## Locating the pressure that gives LaScO3 (P3m1) a chosen minimum direct gap

Target: a minimum direct gap of 5.461 eV for LaScO3 (P3m1), within 0.020 eV. The setting varied is pressure, and each run uses HSE06 in PySCF 2.15.1. Before the calculations, the structures were relaxed using r2SCAN. Calculations are restricted to 0, 4, 8 and 16 GPa, with no values in between.

A first run at 0 GPa yields 5.260 eV. Too low at the first, end-of-range setting. That leaves settings on one side only. The next, 4 GPa, gives 5.382 eV. Drawing a straight line through the last two results gives about 6.6 GPa, so the next run is at 8 GPa, the nearest setting. It gives 5.474 eV. The result is close enough to the target, and no further runs are needed.